## Tuning the mean nearest-neighbour distance of BiSb3Te6 (R3m) through the strain along [1-100] under uniaxial stress

To find where the mean nearest-neighbour distance of BiSb3Te6 (R3m) equals 3.0498 Å within 0.0002 Å, we vary the strain along [1-100] under uniaxial stress and calculate each setting with PBE+D3(BJ) in VASP 6.6.1. We compute this quantity only at -1, -0.5, 0, +0.5 and +1 %.

A first calculation at 0 % gives 3.0486 Å.

So far the value is too low. The known trend that stretching a crystal usually moves its atoms apart points toward +1 %, and the run there produces 3.0499 Å.

This run satisfies the tolerance and completes the search.

An interpolation between the calculated points reaches 3.0498 Å exactly at about +0.923 %.